The share of Te replaced by S is sought at which the lattice parameter b of Sb4Te3Se3 (C2/m) reaches 4.068 Å, within 0.010 Å. This is answered by calculations with PBEsol+D3 in SIESTA. Available settings: 0, 33.3, 66.7 and 100 %. No other settings can be run.

The first run is made at 100 %. It gives 3.960 Å. Too low a value was returned by the first run. That run had been made at an extreme setting. For this reason the remaining candidates all lie on one side, and 66.7 % is taken next. The result is 4.031 Å. The direction was right, but the step was too short. The next run is made at 0 %. The result is 4.159 Å. The target is placed at about 47 % by a straight line through the last two runs. The run at 33.3 %, the nearest setting, gives 4.100 Å. The target of 4.068 Å is bracketed by 33.3 % and 66.7 %. These settings are neighbours, so nothing lies between them. Neither result is within the tolerance. 33.3 % gives the closest value, 4.100 Å. The estimate from a straight line between the two is about 49 %.